Finding the biaxial strain in the (11-20) plane that gives BaTiO3 (R3m) a chosen in-plane stress

We want to know at which biaxial strain in the (11-20) plane the in-plane stress of BaTiO3 (R3m) comes to 4.340 GPa, allowing a deviation of 0.500 GPa. Calculations with TPSS in VASP give the answer. Keep in mind that the settings are fixed in advance. Only -1.6, -0.8, +0.8 and +1.6 % can be used.

The search begins with a run at +0.8 %, which gives 2.144 GPa. At this point the value is too low. It is known that more stretching needs more tensile stress, so the search moves to +1.6 %. The result there is 4.173 GPa. That is close enough to 4.340 GPa, and no further runs are needed.